We want to find the share of Hf replaced by Ti at which La2Hf2O7 (Fd-3m) has a band gap of 4.269 eV, with a tolerance of 0.070 eV. To do this, we run PBEsol calculations in VASP 6.6.1 at several settings. Keep in mind that the search is limited to the settings 0, 25, 50, 75 and 100 %, because runs can only be carried out at these.

A first run at 25 % returns 3.292 eV. The result lies below the target, but from a single run the right direction is unknown. A run at 75 % gives 2.998 eV. Since the result moved further from the target, we switch to the other side and run at 0 %, which yields 4.315 eV. This meets the target within the tolerance, and the search stops here. All together, three runs were made.